To find the strain along [0001] under uniaxial stress at which ScTe (NiAs type) has a Drude plasma energy of 3.307 eV, within 0.007 eV, a series of PBEsol calculations was run in Quantum ESPRESSO. Runs can be performed at -2.4, -1.2, 0, +1.2 and +2.4 %, and at no settings in between.

At 0 %, the first calculation gives a value of 3.280 eV.

The value is below the target. Since one run alone does not indicate the direction, a second calculation follows at +1.2 %, yielding 3.305 eV. That value is close enough to the target of 3.307 eV, and no further runs are needed.